We want the thickness of a film with (110) faces at which GaP (zinc blende) has a surface energy of 0.575 J/m², to within 0.009 J/m². The runs below use PBE in the unnamed code. For this question, the choice is limited to 3.9, 7.8, 11.7 and 15.6 Å, since those are the only settings at which runs are possible.

Starting at 7.8 Å, we obtain 0.740 J/m². That is too high, and a single run does not tell us which way to move. A second run at 15.6 Å gives 0.753 J/m². Wrong direction. The next run is on the other side, at 3.9 Å, and yields 0.572 J/m². This is acceptably close to the target of 0.575 J/m², so the search is complete.